Locating a wanted ionisation energy among films with (11-20) faces

For 15 films with (11-20) faces I look for an ionisation energy of 6.99 eV, allowing 0.07 eV. The ionisation energy is calculated in VASP with HSE03, one candidate after another. The structures used here had been relaxed beforehand with PBEsol, not with the method of the calculations themselves. Earlier calculations give the following values of band gap for the candidates.

| candidate | crystal structure | film | band gap (eV) |
|---|---|---|---|
| Cd2SnPb2S5(11-20) | R3m | 8.0 Å | 1.84 |
| Al4GaP5(11-20) | R3m | 5.8 Å | 0.88 |
| Si3Ge2Sn(11-20) | P3m1 | 8.1 Å, H-capped | 1.62 |
| Cd2SeS(11-20) | – | 8 Å, Se at the surface | 2.60 |
| Cd2TeS(11-20) | – | 8 Å, Te at the surface | 2.58 |
| Be3Si3AsP5(11-20) | – | 11 Å, As at the surface | 0.65 |
| CdPbSeS(11-20) | R3m | 6.1 Å | 2.56 |
| AlInP2(11-20) | R3m | 4.0 Å | 2.56 |
| CdTe(11-20) | wurtzite | 9.2 Å | 2.30 |
| CdO(11-20) | wurtzite | 3.6 Å | 2.32 |
| Zn3BeSeS3(11-20) | P3m1 | 9.4 Å | 3.44 |
| Al2GaP2N(11-20) | P3m1 | 5.5 Å | 1.28 |
| CdZnS2(11-20) | P3m1 | 7.9 Å | 3.09 |
| Be3CdSeS3(11-20) | R3m | 3.6 Å | 4.08 |
| Tl3IBr2(11-20) | P-6m2 | 9.1 Å | 2.86 |

In earlier results for films with (11-20) faces, crystals with a larger band gap mostly had a higher ionisation energy. I rely on this when picking the next candidate.

I start with Zn3BeSeS3(11-20) and obtain 6.28 eV. To bring the value up I take Be3CdSeS3(11-20), whose band gap of 4.08 eV is larger. It yields 6.97 eV. This is the crystal I was looking for.